The 8 point defects in crystals that contain cobalt considered here are calculated one at a time with r2SCAN in the unnamed plane-wave code, until one gives a substitution energy of 0.16 eV within 0.04 eV.

Values of the change in volume per atom from earlier calculations are given for each candidate in the table below.

```
candidate  crystal structure                      defect  change in volume (%)
AlCo2Si2               P-3m1  Zn-doped, cell of 45 atoms                 0.050
CoCuSi4                 R-3m  Ag-doped, cell of 24 atoms                 3.307
Co3CuN                 Pm-3m   C-doped, cell of 40 atoms                 0.179
TiCoSi                 P-62m  Hf-doped, cell of 27 atoms                 1.333
ThCoSn                 P-62m  Al-doped, cell of 27 atoms                -1.059
Zr6In2Co               P-62m  Hf-doped, cell of 27 atoms                -0.229
Co3NiSi4                  R3  Pt-doped, cell of 32 atoms                 1.988
Li2MnCoP2              P-4m2  Zn-doped, cell of 48 atoms                 0.602
```

The choice is guided by earlier results for point defects in crystals that contain cobalt, in which a larger change in volume per atom is mostly accompanied by a higher substitution energy.

Zn-doped AlCo2Si2 is taken first. Its substitution energy is 0.99 eV.

With the result above the target, Al-doped ThCoSn follows, having a change in volume per atom of -1.059 %, which is smaller. Its result is -0.03 eV.

With the result below the target, Hf-doped Zr6In2Co follows, having a change in volume per atom of -0.229 %, which is larger. Its result is 0.18 eV.

With the target of 0.16 eV met within the tolerance, the search ends here, after three runs, with this crystal.